The exercise asked which of 10 films with (11-20) faces that contain arsenic had an electron affinity of 4.409 eV, within 0.040 eV. The electron affinity was calculated with PBE in GPAW 26.7.0, one candidate at a time. Earlier calculations had given the band gap for every candidate. These values are collected in the following table.

| candidate | crystal structure | film | band gap (eV) |
|---|---|---|---|
| AlBAs2(11-20) | R3m | 7.4 Å | 0.719 |
| AlGa3SbAs3(11-20) | P3m1 | 10.3 Å | 0.962 |
| BeGeAs2(11-20) | R3m | 9.7 Å | 0.217 |
| Al3Ga2SbAs4(11-20) | R3m | 6.2 Å | 0.280 |
| AlInBAs3(11-20) | P3m1 | 7.9 Å | 0.822 |
| AlIn2AsP2(11-20) | P3m1 | 8.3 Å | 1.399 |
| Al2AsP(11-20) | R3m | 9.9 Å | 0.897 |
| AlGaSbAs(11-20) | R3m | 8.4 Å | 0.891 |
| GaAs(11-20) | wurtzite | 6.1 Å | 0.915 |
| CaCd2As2(11-20) | P-3m1 | 4.5 Å | 1.049 |

Among films with (11-20) faces that contain arsenic, earlier results showed that the electron affinity was mostly smaller where the band gap was larger. The search followed this trend.

1. We began with AlGa3SbAs3(11-20) and obtained 3.951 eV.
2. The last value fell short of the target, so AlInBAs3(11-20), with its smaller band gap of 0.822 eV, was calculated next, giving 4.216 eV.
3. Drawing a straight line through the last two results, we estimated that the target lay at a band gap of about 0.720 eV. The closest remaining candidate was AlBAs2(11-20) (0.719 eV), which gave 4.388 eV.

This crystal met the target within the tolerance, and the search ended after three runs.